The question addressed was at what biaxial strain in the (0001) plane the minimum direct gap of Si3Ge3N8 (P-6) would be 3.0 eV, with a tolerance of 0.1 eV. It was answered by a series of PBEsol calculations in VASP 6.6.1. No settings other than -1.2, 0, +1.2 and +2.4 % could be used for the runs.

The first run, at 0 %, gave 3.2 eV. The result exceeded the target. With only one run, the direction of change was not yet known, so a further run was made at +1.2 %, which gave 2.9 eV.

The value was within the tolerance, so the search concluded after two runs. Exactly 3.0 eV would be reached, by interpolation between the runs, at about +0.80 %.